We have 13 crystals that contain lead to choose from. We want one with a formation energy of −0.5438 eV/atom, give or take 0.0900 eV/atom. Each candidate is calculated in turn with MACE-MPA-0 in MACE.

We already know the volume per atom of each candidate from earlier calculations:

```
candidate	structure	volume per atom (Å³)
MgSnPb4Te6	P-3m1	33.497
ZrHf2Pb3O9	P4/mmm	14.549
SrTiSnPbS6	F-43m	23.271
Zn2PbTe2Se	Imm2	32.954
SrHfTiPbO6	Pmmm	13.341
HfTaPb2O6	Fm-3m	14.045
BaSr2PbO	P4/mmm	30.134
Al2SnPbO6	R32	11.052
Ca2NbPbO6	P4/mmm	14.812
SiPbO4	I-4	19.217
Pb4TeSeS2	R3m	29.944
In4SiPb	R3m	28.292
NbPbNO2	P4/mmm	13.944
```

Earlier results for crystals that contain lead show that those with a larger volume per atom mostly have a higher formation energy. We use this to guide the choice.

First up is SrHfTiPbO6, with a formation energy of −2.9809 eV/atom. We are below the target. So we look for a larger volume per atom. MgSnPb4Te6, at 33.497 Å³, gives −0.4695 eV/atom. That is close enough to −0.5438 eV/atom. This crystal is the one we wanted.